### Target minimum direct gap of KTaO3 (cubic perovskite): determination of the isotropic strain

Target: a minimum direct gap of 2.88 eV for KTaO3 (cubic perovskite), within 0.01 eV, set by isotropic strain. Runs use PBE in the unnamed plane-wave code. Calculations are available only at -3, -2.4, -1.8, -1.2, -0.6 and 0 %.

First run: 0 %, with 2.78 eV.

The first run used an extreme setting and gave a value that is too low, which leaves settings on one side only. The next is −1.2 %, giving 2.85 eV.

A linear estimate from the last two runs puts the target near −1.71 %. The closest setting available is −1.8 %, which gives 2.88 eV.

This meets the target within the tolerance, and no further runs are needed.